### The volume per atom of Ta (bcc) as a function of biaxial strain in the (001) plane: search for the target value

At which biaxial strain in the (001) plane does the volume per atom of Ta (bcc) come to 18.66 Å³, within 0.02 Å³? This is answered by spline MEAM calculations carried out in LAMMPS. Runs are restricted to 0, +1, +2 and +3 %, and no other settings can be used.

Starting at 0 %, the result is 18.35 Å³. It is known that stretching a crystal usually gives it more volume. With the current value too low, +1 % was therefore chosen next, and 18.50 Å³ was obtained. A straight line through the last two runs reaches the target at about +2.1 %. The nearest available setting is +2 %, which gives 18.66 Å³. This is within the tolerance, and the search ends.